Calculations with r2SCAN in VASP were used to find the shear strain between [001] and [110] at which the mean nearest-neighbour distance of Mg2Si (antifluorite) came to 2.7406 Å, to within 0.0020 Å. Runs were available for 0, +1.5, +3 and +4.5 %, and only for these.

Starting at +1.5 %, the calculation returned 2.7238 Å. The first value fell short of the target, and a second run at +3 % was needed to find the direction. It gave 2.7079 Å.

A linear estimate from the last two runs put the target at about -0.1 %. The run was made at 0 %, the closest setting available, and gave 2.7401 Å. Since this met the target within the tolerance, the search was complete after three runs.